Search among films that contain antimony for a given surface energy

One candidate at a time, AM05 calculations in SIESTA give the surface energy of 9 films that contain antimony, until one reaches 0.49 J/m² within 0.03 J/m².

The table lists the mean nearest-neighbour distance of the candidates, taken from earlier calculations.

```
candidate,crystal structure,film,mean nearest-neighbour distance (Å)
Ca2SbBr(11-20),P-6m2,5.3 Å,3.0042
NiCuSb2(10-10),P-3m1,10.5 Å,2.5257
InNi2Sb(100),Pmn2_1,3.8 Å,2.4874
PdBiSb(001),P-1,12.6 Å,2.7699
InCu2Sb(11-20),P-6m2,12.6 Å,2.5791
GaIn2Sb3(11-20),P3m1,9.0 Å,2.7513
Cs5Sr2Sb3(100),I4/mmm,11.7 Å,3.5828
ZnSnSb2(110),I-42d,8.8 Å,2.6979
SbAs(11-20),R3m,10.1 Å,2.6538
```

Among films that contain antimony, a larger mean nearest-neighbour distance has mostly gone with a lower surface energy in earlier results. The search uses this as a guide.

The first candidate is PdBiSb(001), with a surface energy of 0.43 J/m².

The value is below the target. A candidate with a smaller mean nearest-neighbour distance, ZnSnSb2(110) at 2.6979 Å, gives 0.52 J/m².

The result meets the target of 0.49 J/m² within tolerance, and the search ends with this crystal after two runs.